The aim is to find the shear strain between [001] and [010] that brings the band gap of Si10GeSn (Cm) to 0.258 eV, with a tolerance of 0.005 eV. Runs were done with PBE in GPAW. Runs can only be performed at the following settings: 0, +0.75, +1.5 and +2.25 %.

At +2.25 %, a value of 0.223 eV is obtained. A result that is too low at the edge of the range leaves only one direction open. Accordingly, +1.5 % was chosen next, giving 0.261 eV. With this, the tolerance is satisfied and the search was stopped.